The question is which of 8 crystals of space group I4/mmm has an effective electron mass of 0.648 mₑ. A tolerance of 0.020 mₑ is allowed. Each candidate is calculated one at a time with PBE in CP2K. From earlier calculations we have the following band gaps.

| candidate | band gap (eV) |
|---|---|
| Na2HgS2 | 1.50 |
| Na2HgSe2 | 1.00 |
| Na2Li3F5 | 6.75 |
| Y2Sc2InN5 | 0.31 |
| Sr4Sb2O | 1.01 |
| Na2HgO2 | 1.66 |
| Ba4Hf2TiSnO12 | 2.66 |
| Zr2Pb3S7 | 0.41 |

The choice rests on earlier results for crystals of space group I4/mmm. There, a larger band gap mostly comes with a larger effective electron mass.

We start with Na2HgS2. The result is 0.336 mₑ. This is too low. So a crystal with a larger band gap comes next. That is Ba4Hf2TiSnO12, with a band gap of 2.66 eV. It gives 0.647 mₑ. That is the crystal we wanted. The search took two runs.